Among 12 bismuth-doped crystals, I searched for the one whose change in volume per atom is 6.53 %, with a tolerance of 0.30 %. I calculated the change in volume per atom for each candidate in turn using PBEsol in the unnamed plane-wave code. For each candidate, the distance to the site's neighbours is known from earlier calculations, as shown in the following table.

| candidate | crystal structure | defect | mean distance to neighbours (Å) |
|---|---|---|---|
| ScTaPb2O6 | Pmm2 | Bi-doped, cell of 40 atoms | 2.497 |
| SiSn | R3m | Bi-doped, cell of 32 atoms | 2.869 |
| Ta2NbN3 | P3 | Bi-doped, cell of 36 atoms | 2.277 |
| Sr2As | I4/mmm | Bi-doped, cell of 30 atoms | 3.449 |
| GaIn3GeTe5 | Imm2 | Bi-doped, cell of 30 atoms | 2.998 |
| SnSiO4 | Cmmm | Bi-doped, cell of 48 atoms | 2.157 |
| MgZnO2 | R-3m | Bi-doped, cell of 32 atoms | 2.333 |
| ZnO | wurtzite | Bi-doped, cell of 48 atoms | 2.231 |
| Si5GeN8 | I-4 | Bi-doped, cell of 56 atoms | 2.168 |
| MgAu2Sn2Pb | R3m | Bi-doped, cell of 24 atoms | 3.229 |
| Ti2TaNbRu4 | P4/mmm | Bi-doped, cell of 32 atoms | 2.730 |
| LiTi2O4 | Imm2 | Bi-doped, cell of 35 atoms | 2.265 |

Among bismuth-doped crystals, a larger distance to the site's neighbours mostly goes with a smaller change in volume per atom, according to earlier results. This helped me decide which candidate to try.

I started with Bi-doped LiTi2O4, which gave 7.12 %. The value was too high. I therefore picked Bi-doped MgZnO2, with a larger distance to the site's neighbours of 2.333 Å, and got 6.49 %. That meets the target of 6.53 % within the tolerance, so this is the crystal I wanted, found after two runs.